A screen of crystals that contain tellurium by minimum direct gap

To find a crystal with a minimum direct gap of 0.574 eV within 0.080 eV among 10 crystals that contain tellurium, candidates are calculated one after another with revTPSS in VASP. Earlier calculations give the mean nearest-neighbour distance of each candidate, listed in the table below.

```
candidate	structure	mean nearest-neighbour distance (Å)
Pb4TeSeS2	P2/m	3.01
Pb3Te2Se	I4/mmm	3.14
Li2SnTeO6	R3	1.96
Mg4Te3Se	P-43m	2.69
GeTe	rock salt	2.97
WTeO6	P4mm	1.87
ZnCdTe2	P-4m2	2.70
Pb3Te2S	P-3m1	3.12
Mg2TeS	P4/mmm	2.80
Li2TiTeO6	R3	1.93
```

Earlier results for crystals that contain tellurium show that those with a larger mean nearest-neighbour distance mostly have a smaller minimum direct gap, and this guides the choice of candidates.

For Li2SnTeO6, the first candidate, the result is 2.200 eV. The value is too high, which points to a larger mean nearest-neighbour distance. The next candidate, GeTe at 2.97 Å, gives 0.327 eV. A linear estimate from the last two results places the target near a mean nearest-neighbour distance of 2.84 Å. The closest remaining candidate is Mg2TeS (2.80 Å), which yields 1.481 eV. At this point the search is closed without a result. Its guiding rule and the values obtained so far require mean nearest-neighbour distance between 2.80 Å and 2.97 Å. The untried candidates all lie outside this window. The nearest computed value was GeTe's, at 0.327 eV.